Tuning BN (zinc blende) to a chosen mean nearest-neighbour distance by varying the thickness of a film with (110) faces

The question here is at which thickness of a film with (110) faces the mean nearest-neighbour distance of BN (zinc blende) reaches 1.5173 Å, within 0.0030 Å. We answer it with LDA calculations in the unnamed code. Runs can be done at 3.8, 7.6, 11.5 and 15.3 Å, but not at any setting in between or beyond.

Our starting point is 15.3 Å, which gives 1.5246 Å.

Starting at one end of the range gave a value above what we want. From here the search can only go one way, so we try 7.6 Å. The result is 1.4987 Å.

The target lies between the results at 7.6 Å and 15.3 Å, so the next run is at 11.5 Å, between the two. It gives 1.5163 Å.

That meets the target of 1.5173 Å. The search is complete after three runs.